For ScGa3O6 (Cm), the aim was to find the share of Ga replaced by Al at which the volume per atom came to 9.881 Å³, to within 0.050 Å³. This was done by calculations with PBEsol, using the unnamed code. No settings other than 0, 33.3, 66.7 and 100 % could be used for the runs.

A first run was made at 33.3 %. It gave 10.312 Å³. The value was too high. Since one run alone did not indicate the direction, a second one followed at 0 %, giving 10.551 Å³. A straight line through the last two runs reached the target at about 93 %. The nearest available setting was 100 %, which gave 9.625 Å³. By a linear estimate through the last two points, the target lay at about 72 %. At 66.7 %, the nearest setting that could be used, the result was 9.901 Å³. It fell within the tolerance, so the search stopped at this point.

The complete record of runs, in the order in which they were made, is given in the following table.

```
share replaced (%)  volume per atom (Å³)
33.3                              10.312
0                                 10.551
100                                9.625
66.7                               9.901
```